The aim is to find the biaxial strain in the (111) plane at which the band gap of GaP (zinc blende) comes to 2.08 eV, within 0.02 eV. Calculations with HSE06 in VASP 6.6.1 are used for this. The structures used were those relaxed previously with PBEsol, a separate method. Runs can be carried out at the following settings only: -3, -2, -1 and 0 %.

A first run is made at -1 %. It gives 2.20 eV. This is too high. One run does not show which direction to take, so a second run is made at -2 %. It gives 2.08 eV. The result lies within the tolerance of the target value, so the search is complete after two runs.